Goal: among 9 crystals of space group Imm2, find one whose density of states near the Fermi level is 1.39 states/eV per atom, allowing 0.04 states/eV per atom either way. We run PW91 in FLEUR for one candidate at a time. These calculations start from structures that had already been relaxed with PBEsol.

For each candidate the mean atomic mass is already available:

\begin{tabular}{lr}
\hline
candidate & mean atomic mass (u) \\
\hline
CoNiCu & 60.39 \\
Nb2SnS & 84.15 \\
PtRu3 & 124.57 \\
PtIr3 & 192.94 \\
SrLaBi & 145.17 \\
Nb2PbS & 106.27 \\
GePb3C2 & 119.71 \\
ZrHf2Ti2N5 & 61.40 \\
Si3GeC2 & 30.15 \\
\hline
\end{tabular}

Earlier results for crystals of space group Imm2 show that those with a higher mean atomic mass mostly have a higher density of states near the Fermi level. We use that to pick the next candidate. Starting with Nb2PbS, we get 0.72 states/eV per atom. The result is below the target, so we move to a higher mean atomic mass and try PtIr3, at 192.94 u. It gives 1.40 states/eV per atom. So this crystal matches within the tolerance, and the search stops here.